We ask at which strain along [1-100] under uniaxial stress the density of ScInCu2O4 (P-3m1) reaches 5.471 g/cm³ within 0.005 g/cm³, and answer this with MACE-MPA-0+D3(BJ) calculations in MACE 0.3.16. We compute this quantity only at -2, -1, 0, +1 and +2 %.

At 0 %, the calculation yields 5.431 g/cm³. With the current value too low, we turn to -2 %, because stretching a crystal usually lowers its density. This run yields 5.484 g/cm³. The runs at -2 % and 0 % enclose the target. A run at -1 %, in between, gives 5.457 g/cm³. The results for -2 % and -1 % enclose the target of 5.471 g/cm³, but the available settings do not allow a closer approach. The nearest result comes from -2 % and equals 5.484 g/cm³. Linear interpolation gives an estimate of about -1.5 % for the target.

We summarize all of these runs below, in the order in which they were made.

| strain (%) | density (g/cm³) |
|---|---|
| 0 | 5.431 |
| -2 | 5.484 |
| -1 | 5.457 |